## Finding a crystal with a chosen ionisation energy among films that contain antimony

We want a crystal with an ionisation energy of 4.98 eV, give or take 0.03 eV, from a set of 11 films that contain antimony. Each candidate gets its own r2SCAN calculation in VASP.

For reference, the table below gives the mean nearest-neighbour distance of the candidates, taken from earlier calculations.

\begin{tabular}{lrrr}
\hline
candidate & crystal structure & film & mean nearest-neighbour distance (Å) \\
\hline
GeSb2Te2Se2(10-11) & R-3m & 10.6 Å & 2.71 \\
Al2GaSbAs2(100) & I-4m2 & 4.2 Å & 2.43 \\
Al2GaSb3(11-20) & P3m1 & 8.7 Å & 2.65 \\
CaZn2Sb2(10-11) & P-3m1 & 13.6 Å & 2.75 \\
AlIn2SbP2(010) & Imm2 & 6.4 Å & 2.53 \\
AlIn2SbAs2(100) & Imm2 & 6.5 Å & 2.59 \\
Ga3In2SbAs4(100) & I-4m2 & 4.2 Å & 2.47 \\
NaMgSb(101) & P4/nmm & 11.8 Å & 2.94 \\
In3SbAsP(010) & Cm & 6.6 Å & 2.61 \\
Al4GaSb2As3(11-20) & R3m & 4.2 Å & 2.44 \\
GaInSbP(11-20) & P3m1 & 6.3 Å & 2.49 \\
\hline
\end{tabular}

Earlier results for films that contain antimony show that those with a larger mean nearest-neighbour distance mostly have a lower ionisation energy. We use this to choose the next candidate.

The search opens with Al4GaSb2As3(11-20), whose ionisation energy is 5.63 eV. Since the result is too high, we turn to GeSb2Te2Se2(10-11), which has a larger mean nearest-neighbour distance (2.71 Å). It gives 4.60 eV. The linear estimate is a mean nearest-neighbour distance of about 2.61 Å. In3SbAsP(010), whose mean nearest-neighbour distance is 2.61 Å, comes nearest and gives 5.10 eV. By a linear estimate, the target needs a mean nearest-neighbour distance of about 2.63 Å. Among the remaining crystals, Al2GaSb3(11-20) is closest at 2.65 Å. Its result is 4.99 eV. This is the one. No further candidates are needed.